Mean nearest-neighbour distance of HfO2 (fluorite) as a function of pressure: locating a target value

The question addressed here is which pressure gives HfO2 (fluorite) a mean nearest-neighbour distance of 2.172 Å, to within 0.002 Å. Runs are carried out with PBE in Quantum ESPRESSO. Only the settings 0, 4, 8 and 12 GPa are available for these runs.

The search begins at 0 GPa, where the value is 2.205 Å. It is known that pressure usually brings the atoms closer together. With the present value too high, the search therefore moves to 8 GPa, which returns 2.183 Å.

The last two points, joined by a straight line, meet the target at around 12.0 GPa. Taking the nearest available setting, 12 GPa, the result is 2.173 Å. With this the target of 2.172 Å is met to within tolerance, and no further runs are needed.